For SiO2 (rutile), the biaxial strain in the (001) plane was sought at which the band gap equals 6.27 eV, within 0.02 eV. The answer was obtained from r2SCAN+rVV10 calculations in VASP. Calculations are restricted to the settings -0.75, 0, +0.75 and +1.5 %, and no others can be run.

At 0 %, the first run gave 6.53 eV. Too high a value was obtained, and one run does not show which way to go. A second run at +1.5 % gave 6.27 eV. The target of 6.27 eV is met within the tolerance, so no further runs were needed.